Which strain along [111] under uniaxial stress brings the volume per atom of BaSrTi2O6 (Fm-3m) to 12.39 Å³? We accept results within 0.02 Å³. Each run is done with UPET 0.3.1 at the PET-OMat-S level. The list of possible settings is fixed: -4.5, -3, -1.5 and 0 %. Runs at other settings are not possible.

The search begins at 0 %, with a result of 12.70 Å³. The search stands at a value that is too high. It is known that stretching a crystal usually gives it more volume. Following that, the next setting is -1.5 %. It gives 12.60 Å³. From a linear estimate, the target lies at about -4.6 %. We pick -4.5 %, the nearest available setting, and get 12.39 Å³. This matches 12.39 Å³ within the tolerance. No further runs are needed.